To find a crystal among 14 crystals of space group C2/m with a Debye temperature of 412.9 K (within 30.0 K), I calculated candidates one at a time using PBEsol in the unnamed plane-wave code. From earlier calculations, the volume per atom of each candidate is already known:

| candidate | volume per atom (Å³) |
|---|---|
| Sc4GaN5 | 10.8 |
| Cs2NaCuO2 | 29.6 |
| Al2NiS4 | 15.9 |
| Zn2CdC3N6 | 11.3 |
| LiCu7O4 | 12.4 |
| CdSn5Se6 | 25.8 |
| Na2Nb4O11 | 14.6 |
| In2IBr | 32.6 |
| TaV2MoC4 | 9.7 |
| Ga2HgSe2 | 26.3 |
| Co2CuBiO4 | 11.2 |
| Y2Sc2InN5 | 12.7 |
| NaLiAl2O4 | 8.9 |
| GeSn2Se4 | 25.3 |

To pick the next candidate, it helps that earlier results for crystals of space group C2/m show the Debye temperature mostly falling as the volume per atom rises: a larger volume per atom tends to mean a lower Debye temperature.

1. The first candidate is NaLiAl2O4, and its Debye temperature comes out as 856.7 K.
2. With the last result too high, GeSn2Se4 follows (volume per atom 25.3 Å³, which is larger), and it gives 189.3 K.
3. To bring the value up, Na2Nb4O11 is next, as its volume per atom is smaller (14.6 Å³). The result is 329.4 K.
4. The value falls short, so the choice falls on LiCu7O4, which has a smaller volume per atom of 12.4 Å³. It gives 174.7 K.
5. That moved away from the target for LiCu7O4, so the rule based on volume per atom clearly has limits. With the last result too low, TaV2MoC4 follows (volume per atom 9.7 Å³, which is smaller), and it gives 739.5 K.
6. Based on a straight line through the previous two results, a volume per atom of about 11.3 Å³ should do it. That makes Zn2CdC3N6 (11.3 Å³) the best choice left, and it gives 392.0 K.

It falls within the tolerance, so the crystal has been found.